### A search among films with (10-10) faces for a chosen surface energy

The task is to identify, from 12 films with (10-10) faces, a crystal whose surface energy equals 1.69 J/m² within 0.09 J/m². I proceed candidate by candidate, calculating the surface energy with PET-OMAD-S in UPET.

For each candidate I already have the mean nearest-neighbour distance from previous calculations, which the following table lists.

```
candidate       crystal structure    film  mean nearest-neighbour distance (Å)
MgSc2N(10-10)            P6_3/mmc   8.3 Å                               2.3773
ZrN(10-10)              NiAs type  11.1 Å                               2.2526
LiAuSn2(10-10)              P-3m1   3.7 Å                               2.6896
LiAg(10-10)                  R-3m   4.2 Å                               2.6951
MoN(10-10)               P6_3/mmc   9.9 Å                               2.1102
ZrTa2C3(10-10)              P-3m1  11.0 Å                               2.1285
PtSb2(10-10)                P-3m1   6.9 Å                               2.6188
Mg2Sc(10-10)             P6_3/mmc   8.3 Å                               3.1362
ZnPtSn2(10-10)              P-3m1  15.2 Å                               2.6284
Zr(10-10)                     hcp  11.0 Å                               3.0571
MoP(10-10)              NiAs type  14.0 Å                               2.4045
V2AlC(10-10)             P6_3/mmc   5.0 Å                               2.1319
```

Among films with (10-10) faces, a larger mean nearest-neighbour distance has mostly gone together with a lower surface energy in earlier results, and I let this guide my choice.

A first calculation, for MgSc2N(10-10), gives 1.34 J/m².

As the value is too low, I went on to V2AlC(10-10), whose mean nearest-neighbour distance of 2.1319 Å is smaller. The calculation gives 3.11 J/m².

The result is above the target. Moving to a larger mean nearest-neighbour distance, I took ZrN(10-10), at 2.2526 Å, which gives 1.72 J/m².

This crystal is the one sought, and three runs were enough to find it.